# Locating the pressure that yields a desired minimum optical phonon frequency for TiH2 (fluorite)

We determine the pressure at which TiH2 (fluorite) attains a minimum optical phonon frequency of 1193 cm⁻¹ to within 3 cm⁻¹, using PBEsol in VASP. Runs can be carried out only at 0, 1.5, 3, 4.5 and 6 GPa, with no intermediate settings.

The search begins at 1.5 GPa, with a result of 1177 cm⁻¹.
Too low, but a single point leaves the direction open, so a second run follows at 0 GPa. It yields 1162 cm⁻¹.
The last two results, joined by a straight line, meet the target at roughly 3.1 GPa. At 3 GPa, the nearest setting, the calculation yields 1192 cm⁻¹.
The result is close enough to the target of 1193 cm⁻¹, so no further runs are needed.